### Biaxial strain in the (110) plane needed to reach a target Fermi velocity in Ir (fcc)

For Ir (fcc), the question is which biaxial strain in the (110) plane gives a Fermi velocity of 9.76 ×10⁵ m/s, within 0.04 ×10⁵ m/s. Calculations with HSE06, run in VASP, are used to answer it. Before these calculations, the structures had been relaxed with another method, r2SCAN. The data set covers the settings -3, -1.5, 0, +1.5 and +3 % and no others.

Run one is made at 0 %. It gives 10.36 ×10⁵ m/s.

Since the result is too high and a single run gives no direction, the next calculation is at -1.5 %. The result is 10.49 ×10⁵ m/s.

That moved away from the target. We therefore turn to the other side and try +1.5 %, obtaining 10.08 ×10⁵ m/s.

The last two results, joined by a straight line, reach the target at about +3.8 %. Taking the nearest available setting, +3 %, gives 9.74 ×10⁵ m/s.

That result is close enough to the target of 9.76 ×10⁵ m/s, and no further runs are needed.